### Search for the strain along [001] under uniaxial stress that gives Sn2TeSe (Cm) a target volume per atom

At which strain along [001] under uniaxial stress does Sn2TeSe (Cm) have a volume per atom of 28.46 Å³? A deviation of up to 0.02 Å³ is accepted. The search uses PBEsol calculations run in GPAW. The set of accessible settings is limited to -1.5, -0.75, 0, +0.75 and +1.5 %.

The first setting is 0 %. It yields 28.61 Å³. The last result was too high. It follows from physics that stretching a crystal usually gives it more volume. The search accordingly proceeds to -1.5 %. The run gives 28.47 Å³. The tolerance is met. The search concludes with two runs in total.